## Locating a wanted transverse speed of sound among crystals of three elements

The task is to find, among 10 crystals of three elements, the one with a transverse speed of sound of 3.248 km/s within 0.070 km/s. Calculations with r2SCAN in the unnamed plane-wave code treat the candidates one by one. Below, the table shows the mean atomic mass of each candidate, available beforehand.

```
candidate                  mean atomic mass (u)
TiPtGe (half-Heusler)                    105.19
FeCu3Se4 (P-43m)                          70.30
TiNiO3 (R-3)                              30.91
Ru2SiGe (P4/mmm)                          75.71
AgNbO3 (Fd-3m)                            49.75
Ga3AsP2 (Imm2)                            57.67
RbPbI3 (cubic perovskite)                134.67
GaInSb2 (P-4m2)                          107.02
Ag2RhIr (P3m1)                           127.72
Ir3Sn2S2 (R-3m)                          125.46
```

Among crystals of three elements, a higher mean atomic mass mostly goes with a lower transverse speed of sound, according to earlier results. The search uses this to choose candidates.

The first result, for Ir3Sn2S2, is 2.406 km/s. The value is too low, so Ru2SiGe, with a lower mean atomic mass of 75.71 u, comes next and gives 3.224 km/s. The crystal therefore fits the target, which ends the search.